We are looking for a crystal with a maximum gap near the Fermi level of 1.4 eV, within 0.1 eV, among 8 zinc-doped crystals. The maximum gap near the Fermi level of each candidate is calculated with r2SCAN in the unnamed code, one by one.

The table below collects the change in volume per atom of each candidate, taken from earlier calculations.

```
candidate  crystal structure                                                             defect  change in volume (%)
GaAgO2                Pna2_1                                         Zn-doped, cell of 32 atoms                  -0.5
AlAgO2                Pna2_1                                         Zn-doped, cell of 32 atoms                   0.7
YGa2N3                  P3m1                                         Zn-doped, cell of 24 atoms                   0.5
AlGaIn2P4                 Cm  Zn-doped, −2% biaxial strain in the (001) plane, cell of 32 atoms                   0.2
Ga4AsP3                 Amm2                                         Zn-doped, cell of 32 atoms                  -0.2
LiO                 P6_3/mmc                                         Zn-doped, cell of 72 atoms                   1.0
In2CdO4               spinel                                         Zn-doped, cell of 56 atoms                  -0.9
Al2InSb3                  Cm                                         Zn-doped, cell of 24 atoms                  -0.5
```

Among zinc-doped crystals, a larger change in volume per atom has mostly gone together with a larger maximum gap near the Fermi level in earlier results. That helps decide which candidate to try.

Zn-doped Al2InSb3 goes first, and its maximum gap near the Fermi level comes out at 1.0 eV. That is too low, so the next pick has a larger change in volume per atom: Zn-doped YGa2N3, at 0.5 %. It gives 1.4 eV. That settles it: this crystal is the one we were after.